For AlGaIn2Sb4 (R3m), the share of Sb replaced by As is to be found at which the lattice parameter a equals 7.322 Å within 0.030 Å. To this end, a series of calculations is performed in VASP 6.6.1 with PBE. Runs were possible at 0, 25, 62.5, 75 and 100 % only, and the discussion below is confined to these settings.

A first run is made at 0 %, yielding 7.869 Å. An extreme setting was chosen for the first run, and the result exceeds the target. Consequently the search is confined to one side of the range. The next run, at 62.5 %, returns 7.522 Å. A straight line through the last two results reaches the target at about 99 %. The nearest available setting is 100 %, which gives 7.301 Å. As this value is within the tolerance of the target, the search is concluded, having required three runs in total.